# A scan over the share of Al replaced by Sc to reach a wanted heat capacity at 300 K for AlN (wurtzite)

The question here is at which share of Al replaced by Sc the heat capacity at 300 K of AlN (wurtzite) reaches 17.6 J/(K·mol of atoms), within 0.2 J/(K·mol of atoms). We answer it with PBEsol calculations in Quantum ESPRESSO 7.5. Runs can be done at 0, 25, 50, 75 and 100 %, but not at any setting in between or beyond.

We start at 100 % and get 18.7 J/(K·mol of atoms). The first run used the setting at one end of the range, and its value came out too high. That leaves only settings on one side, so the next run uses 75 %. It gives 18.3 J/(K·mol of atoms). From a straight line through the two latest results, the target should be reached at about 31 %. Running at 25 %, the nearest option, gives 16.4 J/(K·mol of atoms). A straight line through the last two runs reaches the target at about 57 %. The nearest available setting is 50 %, which gives 17.6 J/(K·mol of atoms). That is close enough to the target of 17.6 J/(K·mol of atoms), so the search ends after four runs.